# Screening of crystals of four elements for a given bulk modulus

Among 14 crystals of four elements, we searched for one with a bulk modulus of 208.5 GPa to within 8.0 GPa. Each candidate was calculated in turn with MACE-MPA-0 as implemented in MACE 0.3.16. Previous calculations give the mean nearest-neighbour distance of all candidates. They are summarised in the table that follows.

| candidate | mean nearest-neighbour distance (Å) |
|---|---|
| TiVCrN3 (P3m1) | 2.048 |
| Ti3Co3Si2Ge (P-62m) | 2.420 |
| AlCd2AgTe4 (Amm2) | 2.737 |
| Zn3Be3TeSe5 (Cm) | 2.339 |
| CoNi5Ir2Si8 (Pm) | 2.303 |
| Hf2SiGeO8 (C2/m) | 1.875 |
| ScInFeS4 (Imma) | 2.412 |
| Ge4Te2SeS (P2/m) | 2.834 |
| GaIn5As3N3 (Cm) | 2.260 |
| LaMg2TaO6 (C2/m) | 2.025 |
| Co2NiRuSi4 (R-3m) | 2.379 |
| BaZr2SnO6 (Pmm2) | 2.188 |
| Ta2Nb3CN4 (P3m1) | 2.226 |
| Li2CdSi2Sn (R3m) | 2.632 |

For crystals of four elements, earlier results indicate that the bulk modulus is mostly lower where the mean nearest-neighbour distance is larger. The choice of candidates follows this trend. For the first candidate, GaIn5As3N3, the bulk modulus came out as 74.5 GPa. To raise the result, the next candidate needed a smaller mean nearest-neighbour distance. Hf2SiGeO8, with 1.875 Å, gave 212.7 GPa. It is therefore the crystal that was looked for. The search required two runs.